The target is a density of states near the Fermi level of 0.54 states/eV per atom, within 0.04 states/eV per atom. There are 10 crystals that contain cobalt to choose from. Each is calculated in turn with RPBE in GPAW. We start from known values of the mean nearest-neighbour distance. Earlier calculations give them for all candidates, as listed below.

| candidate | structure | mean nearest-neighbour distance (Å) |
|---|---|---|
| BeCo2Ge | Heusler | 2.401 |
| Al6CoAu | P-6m2 | 2.503 |
| Al3Co | P4/mmm | 2.569 |
| Co2AgSn | F-43m | 2.732 |
| Al6CoPt | P-6m2 | 2.486 |
| TiAlCoMo | F-43m | 2.683 |
| Al6CoRh | P-6m2 | 2.494 |
| AlCo | CsCl type | 2.493 |
| GaCo | CsCl type | 2.523 |
| HfCoSi | half-Heusler | 2.528 |

For crystals that contain cobalt, earlier results link the mean nearest-neighbour distance and the density of states near the Fermi level. A larger mean nearest-neighbour distance mostly means a higher density of states near the Fermi level. The choice of candidates follows this rule.

The first candidate is HfCoSi. Its density of states near the Fermi level comes out at 1.32 states/eV per atom. Since the value is too high, we move to a smaller mean nearest-neighbour distance. The candidate is BeCo2Ge (2.401 Å), which gives 0.53 states/eV per atom. The value fits the target within the tolerance. The search ends after two runs.